This section searches 16 crystals of the WC type for a density of 6.796 g/cm³, with a tolerance of 0.400 g/cm³. The calculations use PET-MAD-S 1.6 in UPET and proceed candidate by candidate. For each candidate, the mean atomic mass is known in advance, as listed below.

| candidate | mean atomic mass (u) |
|---|---|
| ZnAl | 46.2 |
| RuMo | 98.5 |
| AlIn | 70.9 |
| WC | 97.9 |
| TaN | 97.5 |
| ZrHf | 134.9 |
| MgRu | 62.7 |
| NbN | 53.5 |
| HfS | 105.3 |
| HfN | 96.2 |
| LiAg | 57.4 |
| CdAg | 110.1 |
| PtRu | 148.1 |
| TiS | 40.0 |
| TiTa | 114.4 |
| MgZn | 44.8 |

Among crystals of the WC type, a higher mean atomic mass has mostly gone with a higher density in earlier results. The search uses this to choose among the candidates.

For HfS, the first candidate, the calculation yields 10.242 g/cm³. This is too high, so a crystal with a lower mean atomic mass comes next. It is MgRu, with a mean atomic mass of 62.7 u, and it gives 6.924 g/cm³. The tolerance is satisfied. The search ends with this crystal.